**Selection of a crystal from crystals of space group P-3m1 by its formation energy**

A crystal with a formation energy of -0.415 eV/atom, to within 0.040 eV/atom, is to be found among 12 crystals of space group P-3m1. Each candidate is calculated in turn with PBEsol in VASP 6.6.1. The candidates are listed below together with their known mean atomic mass.

```
candidate   mean atomic mass (u)
GaIn3Cu4O8                 49.77
Sr2TiCrTe6                104.07
VCrP2                      41.22
Ta3Nb3P4C2                 80.79
Sr2ZrSnS6                  57.75
CsAu3Se2                  146.96
BaMg2As2                   67.16
VCrSb2                     86.61
K2PtF6                     43.03
Zr5VC4                     55.51
CaHg2Bi2                  171.84
VCrAs2                     63.20
```

A trend known from earlier results for crystals of space group P-3m1 was used: a higher mean atomic mass mostly goes with a higher formation energy. For the first candidate, CaHg2Bi2, a value of -0.302 eV/atom is found. A crystal with a lower mean atomic mass is required, as the last value is too high. Sr2TiCrTe6, whose mean atomic mass is 104.07 u, yields -0.770 eV/atom. A straight line through the last two results puts the target at a mean atomic mass of about 155.48 u. Of the remaining candidates, CsAu3Se2 comes closest (146.96 u), and it gives -0.398 eV/atom. The target of -0.415 eV/atom is matched within the tolerance by this crystal, and the search was closed after three runs.